# Finding the biaxial strain in the (001) plane that gives Rh3OsB8 (Amm2) a chosen mean nearest-neighbour distance

Calculations with SevenNet-l3i5, run in SevenNet 0.13.0, can tell us at which biaxial strain in the (001) plane the mean nearest-neighbour distance of Rh3OsB8 (Amm2) comes to 1.9772 Å, within a tolerance of 0.0020 Å. Only the following settings can be computed: -2.4, -1.6, -0.8 and 0 %.

Starting at −0.8 %, the calculation returns 1.9608 Å.

The value so far is too low. Since stretching a crystal usually moves its atoms apart, the next setting to try is 0 %, on the side this points to. It gives 1.9766 Å.

That result lies within the tolerance, and the search ends here, after two runs.